Which biaxial strain in the (0001) plane gives BSbN2 (R3m) a volume per atom of 10.219 Å³, within 0.020 Å³? Each run is a PBEsol calculation in the unnamed code. Calculations can be done at -2.4, -1.6, -0.8 and 0 % only.

Initial setting -2.4 % gives 10.065 Å³.

The value so far is too low. Since stretching a crystal usually gives it more volume, the next setting is -1.6 %, which gives 10.222 Å³.

This meets the target within the tolerance, and no further runs are needed.

An interpolation between runs gives about -1.615 % for exactly 10.219 Å³.